For 13 films with (10-10) faces, the aim was to find one with an ionisation energy of 5.757 eV, within 0.060 eV. The ionisation energy was obtained one candidate at a time, with LDA in GPAW. The calculations were done on structures that had previously been relaxed with PBE.

The table below gives the band gap for each candidate, as obtained in earlier calculations.

```
candidate       crystal structure                     film  band gap (eV)
ZnO(10-10)               wurtzite                    5.7 Å            1.3
Al6As5P(10-10)               P31m                   18.1 Å            1.4
SiC(10-10)               wurtzite         10.7 Å, H-capped            2.8
ZnS(10-10)               wurtzite                   13.3 Å            2.0
GaP(10-10)               wurtzite                   10.1 Å            1.4
MgZnSe2(10-10)             P6_3mc                   10.8 Å            1.3
MgZnO2(10-10)                R-3m                    5.3 Å            0.9
Zn3TeS2(10-10)                  –  10 Å, Te at the surface            0.7
Si(10-10)                     R-3          8.9 Å, H-capped            0.7
AlP(10-10)               wurtzite                   13.5 Å            1.7
BN(10-10)                wurtzite                    4.4 Å            4.5
NaS(10-10)                  P-62m                   17.7 Å            0.2
Si5PbC6(10-10)               P31m                    9.6 Å            1.5
```

The candidates were chosen with the help of earlier results for films with (10-10) faces, in which a larger band gap mostly goes together with a higher ionisation energy. The search was started with GaP(10-10), which gave 5.430 eV. Too low, so the search moved to a larger band gap, choosing ZnS(10-10) at 2.0 eV. It gave 6.292 eV. A linear estimate from the last two results places the target at a band gap of about 1.6 eV. The nearest remaining candidate is AlP(10-10), at 1.7 eV, which gave 5.740 eV. This lies within the tolerance, and the search was stopped after three runs, with this crystal as the result.